This search looks for the shear strain between [001] and [110] at which the mean nearest-neighbour distance of InP (zinc blende) comes to 2.5301 Å, within 0.0010 Å. Each run uses PBEsol in VASP. Only the values 0, +1.8, +3.6 and +5.4 % can be sampled in the calculations.

We start at 0 %. The result is 2.5457 Å. Run one used the outermost setting, and the value came out too high. The remaining settings are all on one side. The search moved to +3.6 %. This run gave 2.5327 Å. The step went the right way. Going further, to +5.4 %, gives 2.5269 Å. We found no setting that fits. +3.6 % and +5.4 % are neighbouring settings, and their results bracket the target of 2.5301 Å. Both fall outside the tolerance. +3.6 % gives the closest value, 2.5327 Å. A straight line between the two results meets the target at about +4.4 %.